Target: a minimum direct gap of 2.50 eV, within 0.05 eV, among 13 crystals that contain molybdenum. Each candidate is calculated with HSE06@PBE in GPAW, one after the other. These calculations start from structures relaxed with another method, rev-vdW-DF2. The known mean atomic mass of the candidates is as follows.

```
candidate	mean atomic mass (u)
WMoTe2SeS (P3m1)	107.67
MoBr2O2 (Cc)	57.55
WMo3Se4S4 (Pm)	76.32
WMoTe3Se (C2/m)	123.59
WMoTe4 (C2/m)	131.70
WMo3Te5S3 (Pm)	100.49
W3MoS8 (P-6m2)	75.33
W3MoSe4S4 (Pmm2)	90.97
WMo3Te3Se5 (P3m1)	104.11
W2Mo2TeSe7 (Pm)	103.33
WMoO6 (Pm)	46.97
WMoO4 (P-6m2)	57.30
WMoTe3S (Pmc2_1)	115.77
```

Among crystals that contain molybdenum, a higher mean atomic mass mostly goes with a smaller minimum direct gap, according to earlier results. This guides the choice of candidates.

The first run, for WMo3Te3Se5, yields a minimum direct gap of 1.27 eV.

With the value too low, WMoO4 follows, with a lower mean atomic mass of 57.30 u. It yields 2.05 eV.

The result is too low, so the next candidate has a lower mean atomic mass: WMoO6 (Pm), with 46.97 u. It gives 3.90 eV.

Result of the search: no match. Over three runs, the computed values together with the search rule have placed the expected mean atomic mass between 46.97 u and 57.30 u, and no untried candidate is in that range. The closest value obtained is 2.05 eV for WMoO4.